# The strain along [0001] under uniaxial stress that brings BaTiO3 (R3m) to a chosen band gap

Which strain along [0001] under uniaxial stress puts the band gap of BaTiO3 (R3m) at 2.461 eV, allowing 0.005 eV either way? Runs with PBE in VASP provide the answer. The calculations could be run only at -1.5, -1, -0.5 and 0 %.

The first run, at 0 %, gives 2.566 eV. Starting at one end of the range gave a value above the target. The search can now only go in one direction. It continues with -1 %. The result there is 2.496 eV. A straight line through the last two runs reaches the target at about -1.50 %. The nearest available setting is -1.5 %, which gives 2.458 eV. This result is close enough to the target of 2.461 eV. The search is over after three runs.